### Pressure required for a specified volume per atom in WMo2C3 (P-6m2)

The task is to determine the pressure that brings the volume per atom of WMo2C3 (P-6m2) to 10.23 Å³ within 0.02 Å³. All runs use r2SCAN in the unnamed plane-wave code. Calculations can be carried out for 0, 3, 6 and 9 GPa only, and at no other setting.

At 6 GPa, the first result is 10.20 Å³. Pressure lowers the volume per atom. With the value too low, this points to 3 GPa as the next setting. Result: 10.28 Å³. The results for the adjacent settings 3 GPa and 6 GPa enclose 10.23 Å³, yet each lies outside the tolerance. The closest result belongs to 6 GPa and amounts to 10.20 Å³. Joining the two results by a straight line gives an estimate of about 4.9 GPa for the target.